Which biaxial strain in the (11-20) plane gives La5YO9 (P3m1) a strain normal to the plane of -1.5 %, within 0.2 %? To find out, we calculate the strain normal to the plane with MACE-MPA-0 in MACE 0.3.16 at several settings. We can carry out runs at -1.5, -0.75, +0.75 and +1.5 % and at no other settings.

At -0.75 %, the starting point, the result is 0.8 %. So far the value is too high. Physics gives a clear hint here: a crystal that is stretched in a plane usually gets thinner across it. Following that hint, we move to +0.75 % and obtain -0.8 %. A linear estimate from the last two runs puts the target near +1.41 %. The nearest setting we can use is +1.5 %, and it gives -1.5 %. This meets the tolerance, and no further runs are needed.

Here are all the runs from this section, arranged in the order in which they were performed.

\begin{tabular}{lr}
\hline
strain (\%) & normal strain (\%) \\
\hline
-0.75 & 0.8 \\
0.75 & -0.8 \\
1.5 & -1.5 \\
\hline
\end{tabular}